Exercise: which of 10 films that contain zinc has a work function of 3.091 eV, within 0.050 eV? The work function is calculated one candidate at a time with PBE in VASP. The mean nearest-neighbour distance of each candidate is known from earlier calculations and is listed below.

```
candidate      crystal structure                    film  mean nearest-neighbour distance (Å)
MgZnPd2(101)                   –  9 Å, Mg at the surface                               2.6321
La2ZnAu(110)              P4/mmm                   8.0 Å                               3.1795
Zn2Cu3(001)                 Immm                  13.3 Å                               2.5628
Zn2As3I(001)                C2/c                   7.7 Å                               2.4990
ScZn2(001)              I4_1/amd                  11.8 Å                               2.7300
ZnSiP2(11-20)               P3m1                   5.7 Å                               2.2370
ZnNi2Cu(110)             Heusler                   4.0 Å                               2.4468
TiZnNiCu(110)               P4mm                   6.5 Å                               2.4908
ZnRuB4(110)                 Pmm2                   7.3 Å                               1.8326
NaYZnN2(100)                I4mm                   5.3 Å                               2.0065
```

Among films that contain zinc, a larger mean nearest-neighbour distance mostly goes with a smaller work function, according to earlier results. The search uses this rule.

For ZnSiP2(11-20), the first candidate, the calculation gives 5.421 eV. The value exceeds the target, so the choice moves to a larger mean nearest-neighbour distance. La2ZnAu(110) (3.1795 Å) gives 3.076 eV. This is the required crystal. The search took two runs.